### Matching a required formation energy within crystals that contain yttrium

This memo covers a search through 12 crystals that contain yttrium for a formation energy of −0.44 eV/atom, with a tolerance of 0.10 eV/atom. I run PBEsol calculations in SIESTA on one candidate at a time.

The table below lists the volume per atom of each candidate from earlier calculations.

| candidate | structure | volume per atom (Å³) |
|---|---|---|
| LiYO2 | I4_1/amd | 12.56 |
| YAlO3 | I4/mcm | 10.06 |
| YScInN3 | Cmcm | 12.90 |
| YSc2N3 | P2_1/m | 12.26 |
| YScInN3 | I4mm | 12.90 |
| YZnIn | Imma | 21.28 |
| YSc4InN6 | P4mm | 12.07 |
| YNb2V4Sn6 | C222 | 19.21 |
| YCu | CsCl type | 19.63 |
| Y2ScGaN4 | Cm | 12.64 |
| Y4SiO8 | C2/m | 13.51 |
| YScInN3 | Cmmm | 12.91 |

Earlier results for crystals that contain yttrium show that those with a larger volume per atom mostly have a higher formation energy. I used this to guide the choice. The first candidate is LiYO2, with a formation energy of −3.09 eV/atom. That is too low, so the next candidate should have a larger volume per atom. I chose YZnIn, whose volume per atom is 21.28 Å³. It gives −0.40 eV/atom. The result meets the target value −0.44 eV/atom, so this is the crystal I was looking for.